Finding the pressure that gives Al2InP3 (P3m1) a target lattice parameter a

The question addressed here is what pressure gives Al2InP3 (P3m1) a lattice parameter a of 3.9574 Å, to within 0.0050 Å. Each step is a calculation with MACE-MPA-0+D3(BJ), carried out in MACE. The available settings are limited to 0, 2, 4, 6 and 8 GPa.

The first run, at 6 GPa, gives 3.8770 Å. It is known that pressure usually shortens the lattice parameters. As the value at this point was too low, 2 GPa was chosen next and returned 3.9275 Å. Drawing a straight line through the last two results puts the target near -0.4 GPa. At 0 GPa, the nearest setting available, the value is 3.9559 Å. As this is close enough to the target of 3.9574 Å, no further runs were needed.